The question addressed here is which of 10 crystals that contain nitrogen reaches a minimum direct gap of 2.02 eV, allowing a deviation of 0.09 eV. Candidates were calculated singly with G0W0@PBEsol in VASP. Structural relaxation was carried out beforehand with PBE, and the resulting structures were used without further change.

The following table gives the previously known mean atomic mass for every candidate.

| candidate | mean atomic mass (u) |
|---|---|
| YSc2InN4 (P4mm) | 44 |
| ScBN2 (P3m1) | 21 |
| Al2GaInN4 (P3m1) | 37 |
| ScGaN2 (P3m1) | 36 |
| ScAlN2 (C2/m) | 25 |
| InBN2 (P3m1) | 38 |
| AlGa2N3 (P-3m1) | 35 |
| Ca2ZnN2 (I4/mmm) | 35 |
| Ga2InB3N6 (P3m1) | 31 |
| LaZnNO (P4/nmm) | 59 |

Within crystals that contain nitrogen, the mean atomic mass and the minimum direct gap have mostly moved in opposite directions in earlier results, those with a higher mean atomic mass having a smaller minimum direct gap. The next candidate is chosen accordingly.

For ScGaN2, the first candidate, the calculated minimum direct gap is 3.03 eV. The value lies above the target. YSc2InN4, whose mean atomic mass is higher at 44 u, is therefore calculated next and gives 1.26 eV. Linear estimate from the last two results: a mean atomic mass of about 41 u. The closest remaining candidate is InBN2, at 38 u. It gives 0.84 eV. Against the rule of thumb, InBN2 takes the result further from the target. This indicates that the mean atomic mass does not account for everything, and the search is continued. To raise the result, a candidate with a lower mean atomic mass is needed. Al2GaInN4, at 37 u, gives 2.03 eV. The result falls within the tolerance, so this crystal is the one that was looked for, and the search ends after four runs.